Target: a Debye temperature of 240.55 K, within 10.00 K. Candidates: 14 crystals that contain lead. Method: r2SCAN in VASP 6.6.1, one crystal per run. For each candidate the mean atomic mass is known in advance. The values are as follows.

```
candidate         structure  mean atomic mass (u)
BaSrPb4                P2/m                   176
SnPb3S4                Cmmm                   109
PbTiO3     cubic perovskite                    61
MgPbP2                I-42d                    73
TiPbBi2O6                R3                    77
BaNb2PbO6             Fm-3m                    63
NbPbAsO6               P312                    52
CsPbI3                 Cmcm                   144
SnPb3Te4               Cmmm                   156
PbTiO3                 P4mm                    61
Si7Pb                    Pm                    50
SnPb3Se4               Cmmm                   132
Ti2SnPbO6              I4mm                    52
Pb4TeSe2S              Pmmm                   143
```

Earlier results for crystals that contain lead show that those with a higher mean atomic mass mostly have a lower Debye temperature. We use this to guide the choice of the next candidate.

We start with PbTiO3 (cubic perovskite). It gives 517.40 K. Since the value is too high, the next choice is SnPb3Te4, whose mean atomic mass of 156 u is higher. It yields 192.72 K. A straight line through the last two results suggests a mean atomic mass near 142 u. Pb4TeSe2S, at 143 u, is the nearest remaining candidate and yields 202.83 K. According to a straight line through the two most recent results, the target corresponds to a mean atomic mass of about 94 u. The candidate closest to this value is SnPb3S4, with 109 u, and it produces 242.58 K. This crystal falls within the tolerance of the target, so the search ends with it.